Here I determine the strain along [0001] under uniaxial stress at which GeBi2Te4 (R-3m) reaches a minimum direct gap of 0.607 eV, within 0.007 eV, by calculation with revTPSS in VASP 6.6.1. I took the crystal structures from earlier relaxations with r2SCAN+rVV10. Runs are only possible at -1.5, -1, -0.5 and 0 %.

Starting at 0 %, I get 0.702 eV. Starting from the extreme setting gave a value that is too high, so I move inward to -0.5 %. The result is 0.665 eV. The straight line through the last two runs crosses the target at about -1.28 %. I therefore calculate at -1.5 %, the nearest setting, which yields 0.592 eV. With the target between the values at -1.5 % and -0.5 %, I go to -1 % and find 0.628 eV. Since -1.5 % and -1 % are adjacent settings whose results straddle the target of 0.607 eV, and both fall outside the tolerance, no setting succeeds. I report -1.5 % as the closest, with 0.592 eV, and an interpolated estimate of about -1.29 %.